**Search among crystals that contain antimony for a target volume per atom**

The aim is to find, among 15 crystals that contain antimony, one with a volume per atom of 8.9 Å³, within 0.6 Å³. Candidates are calculated one after the other with rev-vdW-DF2 in VASP. The mean atomic mass of every candidate is already known and is listed below.

| candidate | structure | mean atomic mass (u) |
|---|---|---|
| WSbF | P-6m2 | 108.2 |
| Al3Sb2N | Immm | 56.4 |
| ScSbTeSe2 | P2/m | 90.5 |
| B7SbN8 | Cmm2 | 19.3 |
| SbSCl | Pnma | 63.1 |
| Bi2Sb2Te5Se | Pm | 137.8 |
| NbGe2SbTe5 | P3m1 | 110.9 |
| InGeSbTe4 | R3m | 117.1 |
| GeSnSb4S8 | Cm | 66.8 |
| GeBi2Sb2Te7 | P-3m1 | 135.6 |
| GeSnSb8Se14 | P2/m | 94.6 |
| Ge2Sb2Se2S3 | P3m1 | 71.4 |
| SiSbCl | P3m1 | 61.8 |
| Bi3SbTe4S2 | Cm | 132.3 |
| TiSb2 | I4/mcm | 97.1 |

Earlier results for crystals that contain antimony show that those with a higher mean atomic mass mostly have a larger volume per atom. This guides the choice of candidates.

Run 1: SiSbCl, with a volume per atom of 25.3 Å³. Since the value is above the target, the search moves to a lower mean atomic mass. B7SbN8, at 19.3 u, yields 9.2 Å³. With this result inside the tolerance, the crystal is identified and the search is complete after two runs.